Selection from crystals of space group R3m by shear modulus

We search 16 crystals of space group R3m for one with a shear modulus of 43.2 GPa to within 1.0 GPa, computing each candidate in turn with PBE in VASP.

Below, each candidate is given with its mean nearest-neighbour distance from prior calculations.

| candidate | mean nearest-neighbour distance (Å) |
|---|---|
| Al4InP5 | 2.39 |
| ScAlSb2 | 2.74 |
| Al2GaInP4 | 2.40 |
| ZnHgSeS | 2.45 |
| BaSrSO | 2.84 |
| HgCdTe2 | 2.87 |
| Sb7As | 2.85 |
| Bi3Sb5 | 2.98 |
| MgGeN2 | 1.89 |
| CsKICl | 3.45 |
| ZnBe3Se3S | 2.22 |
| Mg4CdS5 | 2.47 |
| KScPBr | 2.85 |
| NaBiSeS | 2.91 |
| Al3InSb3As | 2.62 |
| Ge4Te3S | 2.67 |

Earlier results for crystals of space group R3m show that a larger mean nearest-neighbour distance mostly goes with a lower shear modulus, which guides the choice of candidates.

Starting with ZnBe3Se3S, we obtain a shear modulus of 45.9 GPa. Since the value lies above the target, we choose Al2GaInP4, a crystal with a larger mean nearest-neighbour distance (2.40 Å). It returns 42.7 GPa. With the target of 43.2 GPa met, this crystal is the one sought, found after two runs.